**Adjustment of share of S replaced by Se to reach a set band gap for Cd2TeS (P3m1)**

This search determined the share of S replaced by Se at which the band gap of Cd2TeS (P3m1) equalled 0.807 eV within 0.009 eV, using HSEsol in the unnamed code. Structural relaxation had been carried out earlier with a different method, PBEsol. At no setting other than 0, 33.3, 66.7 and 100 % was a run possible.

The run at 66.7 % came first and gave 0.938 eV. Because the value was too high and the direction of change was not yet known, 0 % was tried next, with a result of 0.805 eV.

This met the tolerance, and the search stopped after two runs. Interpolated between the runs, 0.807 eV itself would have been obtained at about 1.0 %.